Which of 12 crystals of three elements has a band gap of 2.521 eV, within 0.200 eV? We calculate the band gap for one candidate at a time. Each run uses B3LYP in the unnamed plane-wave code. The atomic positions and cells had already been relaxed with PBE.

The following table gives the known mean atomic mass of every candidate.

| candidate | structure | mean atomic mass (u) |
|---|---|---|
| Al5AsP4 | R3m | 33.37 |
| ScInO3 | P-3m1 | 41.55 |
| Ga3InO6 | Cm | 42.00 |
| In2SbAs | P-4m2 | 106.58 |
| Ga2SbAs | P-4m2 | 84.03 |
| Cu2GeS3 | Cc | 49.32 |
| YSc2N3 | Cmcm | 36.81 |
| ScInN2 | R-3m | 46.95 |
| V2Cd2O7 | C2/m | 39.88 |
| LiNbO3 | R3c | 29.57 |
| Li2TiF6 | P4_2/mnm | 19.53 |
| HfSi6C7 | R3m | 30.79 |

Earlier results for crystals of three elements show a trend. Those with a higher mean atomic mass mostly have a smaller band gap. We use this to choose the next candidate. The first calculation is for V2Cd2O7. It gives 4.184 eV. The last result is too high. We therefore try Cu2GeS3, whose mean atomic mass of 49.32 u is higher. This gives 1.192 eV. Draw a straight line through the last two points. It meets the target at a mean atomic mass of about 45.13 u. We take ScInN2, with 46.95 u, which gives 2.543 eV. The result is close enough to the target. This crystal is the answer.